We look for the biaxial strain in the (001) plane that brings the density of states near the Fermi level of SrRuO3 (I4/mcm) to 0.59 states/eV per atom (tolerance 0.01 states/eV per atom), calculating with PBEsol in VASP 6.6.1. The calculations can be run at -0.8, 0, +0.8 and +1.6 % and at no other settings.

The search begins at 0 %, with a result of 0.56 states/eV per atom.

Too low, but one run alone gives no direction. A second run at +0.8 % gives 0.59 states/eV per atom. This meets the target of 0.59 states/eV per atom within tolerance, and the search ends after two runs in total.